Which of 13 films that contain tin has a surface energy of 0.527 J/m², within 0.030 J/m²? The surface energy is calculated with PBE in VASP, one candidate at a time.

Previous calculations have established the mean nearest-neighbour distance of all the candidates, which are summarised in the table below.

```
candidate       crystal structure    film  mean nearest-neighbour distance (Å)
CuAg2Sn(100)               Pmn2_1   7.1 Å                                2.837
SnPbSe2(100)               P4/nmm   4.3 Å                                2.818
CuAuSn8(010)                 C222   5.9 Å                                2.765
Na2AgSn(10-10)           P6_3/mmc   8.4 Å                                3.003
Ni3Sn4(001)                  C2/m   5.1 Å                                2.563
SnPbTeS(100)                 Pmmn   6.5 Å                                2.871
CuAu3Sn4(100)                C2/m   5.5 Å                                2.703
SnO2(0001)                 P3_221   6.4 Å                                2.004
PbSnS2(11-20)                R-3m   6.3 Å                                2.785
VCo2Sn(110)               Heusler   6.4 Å                                2.517
Ag3Sn(100)                   Pmmn  12.2 Å                                2.982
Na4SnS4(001)              P-42_1c  10.5 Å                                2.594
CuAuSn2(010)                 Imm2  16.0 Å                                2.679
```

Among films that contain tin, previous calculations indicate that a larger mean nearest-neighbour distance usually goes with a lower surface energy. This trend informs which candidate to examine next. Beginning with Ag3Sn(100), the surface energy is found to be 0.568 J/m². With the value above the target, Na2AgSn(10-10) is chosen for its larger mean nearest-neighbour distance of 3.003 Å. Its result is 0.527 J/m². This crystal fulfils the requirement, and no further candidates need to be examined.